### Search for a specified surface energy in films with (11-20) faces

The aim is to find, among 15 films with (11-20) faces, one whose surface energy equals 1.7 J/m² within 0.1 J/m². Candidates are calculated one at a time with PBEsol, using VASP. Values of mean nearest-neighbour distance for all candidates, known from earlier calculations, are collected in the table below.

```
candidate          crystal structure   film  mean nearest-neighbour distance (Å)
MgZnHgTe3(11-20)                P3m1  6.7 Å                                 2.68
PdPtTe2(11-20)                 P-3m1  8.4 Å                                 2.67
Mg2PCl(11-20)                  P-6m2  6.7 Å                                 2.53
AlCu(11-20)                     R-3m  8.2 Å                                 2.54
Mg3ZnS4(11-20)                  R-3m  9.1 Å                                 2.42
SrMgCuSb2(11-20)                P3m1  4.4 Å                                 2.71
Cu2SeBr(11-20)                   R3m  3.9 Å                                 2.29
Mo2N(11-20)                     R-3m  7.2 Å                                 2.04
HgPbTeS(11-20)                   R3m  4.8 Å                                 2.65
Al3AsPN(11-20)                  P3m1  5.5 Å                                 2.11
Al2GaSbAs2(11-20)               P3m1  8.3 Å                                 2.48
Al2O3(11-20)                     R3m  7.5 Å                                 1.80
CdSnTe2(11-20)                  R-3m  8.7 Å                                 2.85
NiCuSb2(11-20)                 P-3m1  8.1 Å                                 2.50
Mg2SeS(11-20)                   R-3m  3.8 Å                                 2.42
```

The choice of candidates follows a trend from earlier results for films with (11-20) faces: a larger mean nearest-neighbour distance mostly comes with a lower surface energy. The calculation begins with Cu2SeBr(11-20) and yields 0.3 J/m². Being below the target, the result calls for a smaller mean nearest-neighbour distance. The next candidate, Al2O3(11-20) at 1.80 Å, gives 1.7 J/m². The search is thus complete after two runs, with this crystal as the result.